### Selecting from crystals of four elements by formation energy

LDA calculations in VASP, one candidate at a time, are used to find which of 14 crystals of four elements reaches a formation energy of -1.25 eV/atom within 0.10 eV/atom.

The mean nearest-neighbour distance of each candidate is known from earlier calculations, as listed below.

| candidate | mean nearest-neighbour distance (Å) |
|---|---|
| ScAl2InN4 (P3m1) | 1.9496 |
| HfWCN (P31m) | 2.1938 |
| AlSiGeO6 (P2) | 1.6549 |
| GeBiSb3S7 (P3m1) | 2.6839 |
| Li2InFeO4 (I-4m2) | 2.0030 |
| YInAg2Te4 (P222_1) | 2.7539 |
| Ba2CuBrO2 (R-3m) | 2.2974 |
| Ni3PdSiGe3 (Pm) | 2.3284 |
| Ti2Ru2AsP (P-6) | 2.4317 |
| Sr2LaHfO6 (Fm-3m) | 2.2435 |
| SnPb4Te2S3 (I4mm) | 2.8854 |
| KScTi2O6 (Pmm2) | 1.9331 |
| KTlTeCl6 (R-3m) | 2.7234 |
| Sr2HfRuO6 (I4/m) | 2.0906 |

Among crystals of four elements, a larger mean nearest-neighbour distance has mostly gone with a higher formation energy in earlier results, and this guides the search. We start with KScTi2O6, whose formation energy comes out as -3.36 eV/atom. Too low. A larger mean nearest-neighbour distance is needed, so KTlTeCl6 (mean nearest-neighbour distance 2.7234 Å) is calculated, giving -1.19 eV/atom. The search ends with KTlTeCl6, whose value of -1.19 eV/atom meets the target.